## Searching crystals of space group I4/mmm that contain antimony for a wanted density

I looked for a crystal among 13 crystals of space group I4/mmm that contain antimony whose density is 8.07 g/cm³, allowing 0.20 g/cm³ either way, using r2SCAN in VASP 6.6.1 on one candidate at a time. For each candidate the table gives the known mean atomic mass.

```
candidate     mean atomic mass (u)
Sb2TeS2                       87.0
BaCdSb2                      123.3
Ni9Sn2Sb                      74.0
Sr2Ti2Sb2OF2                  63.2
BaCaPd4Sb4                   109.0
Ga3SbS4                       57.4
Cd4Sb2O                      101.3
In3Sb2P                      103.2
Ca4Sb2O                       60.0
InAu4Sn2Sb                   157.7
Sr4Sb2O                       87.1
Ag2Sb2Te3Se                  115.1
SrPd2Sb2                     108.8
```

For crystals of space group I4/mmm that contain antimony, earlier results suggest that the density is mostly higher when the mean atomic mass is higher. I pick the next candidate with this in mind.

For Ni9Sn2Sb, the first candidate, I get 9.75 g/cm³. To bring the value down I go to a lower mean atomic mass: Ga3SbS4 at 57.4 u gives 4.83 g/cm³. Going by a straight line through the last two results, the target lies near a mean atomic mass of 68.3 u. The closest remaining candidate is Sr2Ti2Sb2OF2, at 63.2 u, which gives 5.32 g/cm³. After three runs, I have not found a suitable crystal. The results and the search rule place the wanted mean atomic mass between 63.2 u and 74.0 u, and no remaining candidate lies there. Ni9Sn2Sb came closest, with 9.75 g/cm³.